## The strain along [11-20] under uniaxial stress at which Ga8TeSe7 (P3m1) reaches a target volume per atom

This section looks at the volume per atom of Ga8TeSe7 (P3m1). We look for the strain along [11-20] under uniaxial stress where it equals 25.374 Å³, within 0.010 Å³. All runs use PBE+D3(BJ) in VASP. Only the following settings are possible for the runs: 0, +0.5, +1 and +1.5 %.

The first run is at 0 %. It gives 25.175 Å³. It is known that stretching a crystal usually gives it more volume. The current value is too low, so the next setting was +1 %. This run gave 25.310 Å³.

From the last two runs, a straight line puts the target near +1.47 %. We use +1.5 %, which is nearest. This gives 25.370 Å³. That is close enough to the target of 25.374 Å³. The search stops here.